Which share of Ga replaced by Al gives GaInCu2O4 (P-3m1) a lattice parameter a of 3.258 Å, to within 0.004 Å? Calculations with BLYP in SIESTA are used to find out. Consider only 0, 33.3, 66.7 and 100 %, since runs at any other setting are not possible here.

The run at 100 % returns 3.171 Å. At the outermost setting the value is too low. The remaining candidates all lie on one side, and the next is 66.7 %. This run gives 3.200 Å.

A straight line through the last two runs reaches the target at about 0 %. The nearest available setting is 0 %, which gives 3.256 Å. The result is within the tolerance of the target value, so no further run is needed. The search took three runs.